Search over 15 crystals that contain manganese for a maximum atomic spin moment of 4.2 μB within 0.1 μB. Method: PBE in VASP, one candidate per run. Density of states near the Fermi level for each candidate, from earlier calculations:

```
candidate       structure  DOS within 0.2 eV of the Fermi level (states/eV per atom)
MnGaNiAg             P4mm                                                       0.60
Mn2CuO3            I4/mmm                                                       0.44
NbMnBi2             P-3m1                                                       0.54
CsMn2P2            I4/mmm                                                       0.65
MnNiGe           P6_3/mmc                                                       0.71
MnNiGeSn            F-43m                                                       0.87
Mn6SnBi             P-6m2                                                       0.85
Mn6Co2CN           P4/mmm                                                       0.93
Mn2ZnCdO4          P4/mmm                                                       0.14
NbMn2Al           Heusler                                                       0.77
MnFeNi4Pt2          P-4m2                                                       0.68
MnCu2SnS4           I-42m                                                       0.12
MnFe2Ni3Pd2          Pmm2                                                       0.93
Mn2NiAuAs2            R3m                                                       0.25
MnAgSi       half-Heusler                                                       0.24
```

Among crystals that contain manganese, a higher density of states near the Fermi level has mostly gone with a smaller maximum atomic spin moment in earlier results, and the choice follows this.

The first run, for MnFe2Ni3Pd2, gives 3.6 μB.

The result is too low. NbMn2Al, with the lower density of states near the Fermi level of 0.77 states/eV per atom, follows and gives 1.2 μB.

The result for NbMn2Al moved away from the target, against the rule of thumb, so density of states near the Fermi level is not all that counts. The search continues. We are below the target and go to a lower density of states near the Fermi level: the calculation for MnCu2SnS4, with a density of states near the Fermi level of 0.12 states/eV per atom, yields 4.1 μB.

The answer is MnCu2SnS4, at 4.1 μB, found in three runs.